The question was which pressure brings the change in volume per atom of CdO (rock salt) to -4.8 %, give or take 0.2 %. I answered it with PET-OMAD-S runs in UPET. The calculations can only be done at 2, 4, 6 and 8 GPa, so those are the values to pick from.

At 2 GPa, the result was -1.4 %. The value from the first run was too high, and that run already used an extreme setting. So the search can only go one way. 6 GPa comes next and gives -3.8 %.

A linear estimate from the last two runs puts the target near 7.7 GPa. I used 8 GPa, the closest setting available. The result was -4.9 %. This lies within the tolerance of the target. The search took three runs.